### Finding the biaxial strain in the (001) plane that gives MgZnO2 (P4/mmm) a chosen minimum direct gap

WC calculations in Quantum ESPRESSO are used to find the biaxial strain in the (001) plane at which the minimum direct gap of MgZnO2 (P4/mmm) equals 2.502 eV to within 0.020 eV. Runs are available at 0, +1, +2 and +3 % and at no other settings.

The first run, at 0 %, gives 2.797 eV. With the first run at a limit of the range and its value too high, the remaining choices all lie on one side. The run at +1 % yields 2.694 eV.

The linear estimate from the last two runs is about +2.9 %. The nearest setting we can use is +3 %, and it gives 2.494 eV. With this result inside the tolerance, we stop after three runs.